## Setting the band gap of MgZnCd2S4 (P3m1) by strain along [11-20] under uniaxial stress

Objective: find the strain along [11-20] under uniaxial stress at which the band gap of MgZnCd2S4 (P3m1) reaches 1.568 eV, within 0.006 eV. Method: PBE calculations in ABINIT. Before these calculations, all structures had been relaxed with PBEsol. Calculations can be carried out for -3.6, -2.4, -1.2 and 0 % only, and at no other setting.

At 0 %, the first result is 1.645 eV. The extreme setting used first gave a value above the target, so the search continues on one side only, with -1.2 %. The result is 1.609 eV. A straight line through the last two runs reaches the target at about -2.6 %. The nearest available setting is -2.4 %, which gives 1.567 eV. The result meets the target of 1.568 eV within tolerance. The search ends after three runs.